Target: an effective hole mass of 1.147 mₑ, within 0.070 mₑ, among 11 crystals of three elements. Candidates are computed in turn with PBE in the unnamed plane-wave code. The table lists the minimum direct gap of each candidate, as known from earlier calculations.

| candidate | structure | minimum direct gap (eV) |
|---|---|---|
| Si4Se7S | C2 | 2.510 |
| MgBe3O4 | Amm2 | 5.285 |
| Mg4SnO5 | R-3m | 1.133 |
| Na3AuI4 | R-3m | 1.435 |
| TaAgO3 | Fd-3m | 1.569 |
| InBN2 | P3m1 | 0.338 |
| ScPS4 | I-4 | 1.615 |
| In3B2N5 | R3m | 0.408 |
| ZnCdTe2 | P-4m2 | 0.725 |
| ZnGeP2 | I-42d | 1.175 |
| Al5AsP4 | R3m | 2.292 |

Earlier results for crystals of three elements show that a larger minimum direct gap mostly goes with a larger effective hole mass, which guides the choice.

First candidate: In3B2N5, with an effective hole mass of 0.205 mₑ. Since the result falls short of the target, the next candidate is chosen with a larger minimum direct gap. This is Si4Se7S, with a minimum direct gap of 2.510 eV, and its calculation yields 1.090 mₑ. That matches the target of 1.147 mₑ, so this is the crystal sought, found after two runs.